We want to find, among 16 crystals that contain silicon, a crystal with a minimum direct gap of 2.6 eV, allowing 0.2 eV either way. The minimum direct gap is calculated for one candidate after another with PBE in ABINIT 10.8.3. We already have the mean atomic mass for all the candidates, as listed here.

```
candidate          mean atomic mass (u)
Si3Sn (P-4m2)                      50.7
SiGe2 (P3m1)                       57.8
Si3Ge2C5 (P3m1)                    29.0
Si2N2O (Cmc2_1)                    20.0
ZrSiO4 (Pmmm)                      30.6
SiGeO4 (C2)                        27.5
Si4SnC5 (R3m)                      29.1
SiO2 (P3_121)                      20.0
SiGe (Pmma)                        50.4
SiO2 (Fd-3m)                       20.0
Si3SnC4 (Amm2)                     31.4
Zn2SiSnN4 (Pc)                     41.7
Mg4SiSnO8 (F-43m)                  26.6
Mg4SiGe2SnN8 (P1)                  31.3
Si11Ge (Cm)                        31.8
SiO2 (P3_221)                      20.0
```

For crystals that contain silicon, earlier results suggest that a higher mean atomic mass usually goes with a smaller minimum direct gap. This helps us decide which candidate to try.

To begin, we take Si2N2O, which gives 4.9 eV. We are above the target, so we go to Si11Ge, whose mean atomic mass of 31.8 u is higher. This gives 1.0 eV. From a linear estimate through the last two points, the target lay near a mean atomic mass of 27.0 u. The nearest candidate left was Mg4SiSnO8, with 26.6 u. Its result was 3.1 eV. If the mean atomic mass and the result were linked by a straight line, the target would sit at about 27.8 u. We choose SiGeO4, whose mean atomic mass of 27.5 u is closest, and get 4.2 eV. With SiGeO4, the search moved away from the target despite the rule of thumb. The mean atomic mass does not decide everything, and we continue. To bring the value down toward the target, we try Mg4SiGe2SnN8, with a higher mean atomic mass of 31.3 u. The result is 2.5 eV. This is within the tolerance of the target, so this crystal is the one we were looking for.